## Searching crystals of space group P-43m for a chosen minimum direct gap

One by one, 13 crystals of space group P-43m are calculated with LDA in GPAW, with the goal of finding a minimum direct gap of 0.5 eV within 0.1 eV.

As a starting point, the following table gives the volume per atom of each candidate, taken from earlier calculations.

```
candidate  volume per atom (Å³)
Au4BrN                   21.879
NbCu3S4                  19.179
AlB3N4                    6.819
NbCu3Se4                 20.945
TiSi3Ge4                 21.826
Al4As3P                  21.782
Al3GaP4                  20.085
SnC7                      7.770
ScB3N4                    7.508
Cd4Te3Se                 31.103
Mg3PbSe4                 28.075
ZrHf3O8                  10.534
NbAg3S4                  24.807
```

Earlier results give a useful pointer here: among crystals of space group P-43m, those with a larger volume per atom tend, in most cases, to have a smaller minimum direct gap. For NbCu3S4, the first candidate, the calculated minimum direct gap is 2.1 eV. This is too high, so a crystal with a larger volume per atom is chosen next: Cd4Te3Se, with a volume per atom of 31.103 Å³. It gives 0.5 eV. The search thus ends with this crystal, which matches the target of 0.5 eV within the tolerance. In total it took two runs.